Among 11 crystals of space group P3m1 that contain sulfur, we look for one whose formation energy is -1.316 eV/atom, to within 0.040 eV/atom. Each candidate is calculated separately with PBE, using Quantum ESPRESSO 7.5. For every candidate the mean atomic mass is known in advance, as listed below.

```
candidate,mean atomic mass (u)
GePb2SeS2,105.02
MgHg5Se3S3,113.36
LaLuSO2,75.59
Al2CS,24.51
ZnCd5SeS5,72.23
Hg2SeS,128.05
Mg3Cd3Se5S,69.76
Zn6Te2Se3S,76.37
ScCuS2,43.16
MgCd5Se3S3,76.62
MgZn5Se3S3,57.02
```

In earlier results for crystals of space group P3m1 that contain sulfur, crystals whose mean atomic mass is higher mostly have a formation energy that is higher. This gives us a reasonable order in which to try the candidates.

Our starting candidate is MgHg5Se3S3. Its formation energy turns out to be -0.359 eV/atom.

This is too high, so we turn to a crystal with a lower mean atomic mass: ZnCd5SeS5, whose mean atomic mass is 72.23 u. It gives -0.639 eV/atom.

The result is above the target. We therefore choose a candidate with a lower mean atomic mass, namely ScCuS2 at 43.16 u, and obtain -1.298 eV/atom.

Since this falls within the tolerance, this crystal is the answer, found after three runs.